The aim was to find which of 12 films with (11-20) faces had a surface energy of 3.010 J/m², within 0.100 J/m². The surface energy was calculated for one candidate at a time with PBEsol in GPAW. The mean nearest-neighbour distance of each candidate was known from earlier calculations and is listed below.

| candidate | crystal structure | film | mean nearest-neighbour distance (Å) |
|---|---|---|---|
| SnPb2Se3(11-20) | P-3m1 | 6.4 Å | 2.8830 |
| Al3AsP2(11-20) | P3m1 | 7.8 Å | 2.3563 |
| WMoC(11-20) | P3m1 | 7.6 Å | 2.0591 |
| ScInSe3(11-20) | P6_3/mmc | 6.5 Å | 2.5594 |
| CaMgTe2(11-20) | P3m1 | 9.5 Å | 2.8116 |
| ZnSiP2(11-20) | P3m1 | 5.6 Å | 2.2290 |
| AlInBiP(11-20) | R3m | 6.5 Å | 2.4932 |
| ZnS(11-20) | P6_3mc | 5.7 Å | 2.2634 |
| LiBC(11-20) | P6_3/mmc | 8.2 Å | 1.7512 |
| Al2GaAs3(11-20) | P3m1 | 8.0 Å | 2.4432 |
| Al2CS(11-20) | P3m1 | 6.9 Å | 1.9930 |
| ZrTaC2(11-20) | R-3m | 8.0 Å | 2.1652 |

Earlier results for films with (11-20) faces showed that those with a larger mean nearest-neighbour distance mostly had a lower surface energy. This guided the choice of candidates. The first calculation, for Al2CS(11-20), gave a surface energy of 1.228 J/m². Being too low, this pointed to a crystal with a smaller mean nearest-neighbour distance. The choice was LiBC(11-20), with 1.7512 Å, and it gave 2.951 J/m². With this, the crystal matching 3.010 J/m² had been found, after two runs.